Change in volume per atom across gold-doped crystals that contain silicon: locating a target value

To find a crystal with a change in volume per atom of 1.07 % within 0.10 % among 11 gold-doped crystals that contain silicon, candidates are calculated one after another with PBEsol in VASP.

Values of the distance to the site's neighbours, known from earlier calculations, are given for each candidate in the table below.

| candidate | crystal structure | defect | mean distance to neighbours (Å) |
|---|---|---|---|
| CoNiSi4 | R-3m | Au-doped, cell of 24 atoms | 2.494 |
| NiCuSi | half-Heusler | Au-doped, cell of 24 atoms | 2.423 |
| Co3NiSi4 | R3 | Au-doped, cell of 32 atoms | 2.618 |
| MgSiO3 | C2/c | Au-doped, cell of 40 atoms | 2.296 |
| PdPtSi | C2/m | Au-doped, cell of 24 atoms | 2.714 |
| La2FeCoSi2 | P-4m2 | Au-doped, cell of 24 atoms | 2.493 |
| Co2PdPtSi4 | Pm | Au-doped, cell of 32 atoms | 2.618 |
| Mn2SiS4 | Pnma | Au-doped, cell of 28 atoms | 2.656 |
| Pd6Si2Ge | P-62m | Au-doped, cell of 27 atoms | 2.782 |
| Co3NiSi8 | Cmmm | Au-doped, cell of 24 atoms | 2.487 |
| MgZnSiO4 | Imma | Au-doped, cell of 28 atoms | 2.232 |

The choice is guided by earlier results for gold-doped crystals that contain silicon: in these, a larger distance to the site's neighbours mostly comes with a smaller change in volume per atom.

1. Calculation starts with Au-doped Pd6Si2Ge, whose change in volume per atom comes out at 0.58 %.
2. With the result below the target, the search moves to a smaller distance to the site's neighbours and takes Au-doped PdPtSi (2.714 Å), which gives 1.07 %.

With this result the crystal sought is found, and no further candidates are examined.